Target: an electron affinity of 3.39 eV ± 0.05 eV for Ag2S (Cmcm), by adjusting the thickness of a film with (010) faces. Calculations: r2SCAN, GPAW. Runs are only possible at the settings 3.5, 6.9, 10.4 and 13.9 Å.

At 10.4 Å, the calculation gives 4.37 eV. That is too high, and one run does not show which way to go, so a second run is made at 3.5 Å. It gives 3.36 eV. That is close enough to the target of 3.39 eV, and no further runs are needed.